Goal: find the strain along [0001] under uniaxial stress at which the effective hole mass of AlGaO3 (R3c) reaches 1.660 mₑ, within 0.040 mₑ. Calculated with PBEsol in VASP. The available settings are -3, -1.5, 0, +1.5 and +3 %. Nothing in between can be run.

Initial setting 0 %. Got 1.481 mₑ. Value too low so far. Direction unknown, so tried +1.5 %. Got 1.432 mₑ. Direction was wrong. Other side, -3 %, gives 2.117 mₑ. The target sits between -3 % and 0 %. So -1.5 % next. Value: 1.657 mₑ. Result at -1.5 % is 1.657 mₑ. That meets 1.660 mₑ. Stopping here. For exactly 1.660 mₑ, interpolation gives about -1.51 %.